The share of As replaced by P is varied until the Young's modulus of GaAs (zinc blende) equals 83 GPa to within 1 GPa. Each run is a calculation with GFN1-xTB in tblite. The set of admissible settings is restricted to 0, 25, 50 and 75 %.

The search begins at 25 %, where the result is 76 GPa.

As the value is too low and its dependence on the setting is not yet known, the next run is made at 0 %, with the result 69 GPa.

A linear estimate based on the last two results places the target near 50 %. The run is made at the closest available setting, 50 %, and yields 83 GPa.

The result matches the target within the tolerance, and the workflow stops after three runs.